This entry records a search for the share of In replaced by Ga at which In4SbAs2P (Pmm2) attains a bulk modulus of 61.17 GPa to within 0.40 GPa, using MACE-MPA-0 in MACE. Calculations for this entry are available only at 25, 50, 75 and 100 %.

Starting at 75 %, the calculation gives 57.85 GPa. Since the result is too low and one run cannot indicate the direction, 50 % is tried next, with the result 53.54 GPa.

Taking a straight line through the previous two runs, the target falls at about 94 %, and the closest setting that can be used, 100 %, produces 61.22 GPa. This meets the target of 61.17 GPa within the tolerance, and the search is complete.